**Elemental crystals: search by c-axis thermal expansion coefficient at 300 K**

The task is to find, among 14 elemental crystals, one with a c-axis thermal expansion coefficient at 300 K within 0.90 ×10⁻⁶/K of 6.63 ×10⁻⁶/K. Each candidate requires a separate PBEsol calculation in VASP 6.6.1.

The table lists the bulk modulus of each candidate as obtained in earlier calculations.

| candidate | bulk modulus (GPa) |
|---|---|
| Li (R-3m) | 14 |
| Ir (R-3m) | 388 |
| La (P6_3/mmc) | 27 |
| As (R-3m) | 57 |
| Ir (hcp) | 388 |
| B (R-3m) | 218 |
| Ti (P6/mmm) | 120 |
| Rh (P6_3/mmc) | 296 |
| C (P6_3/mmc) | 451 |
| Sn (P6_3/mmc) | 42 |
| Si (P6_3/mmc) | 94 |
| Si (I4_1/amd) | 116 |
| Ca (P6_3/mmc) | 18 |
| Rh (R-3m) | 296 |

Among elemental crystals, a higher bulk modulus has in earlier results mostly gone with a smaller c-axis thermal expansion coefficient at 300 K. The choice of candidates follows this rule. C is calculated first. Its c-axis thermal expansion coefficient at 300 K is 1.11 ×10⁻⁶/K. Since the value lies below the target, Ir (R-3m) is chosen for its lower bulk modulus of 388 GPa. It yields 6.57 ×10⁻⁶/K. This crystal is the one sought, and the search ends after two runs.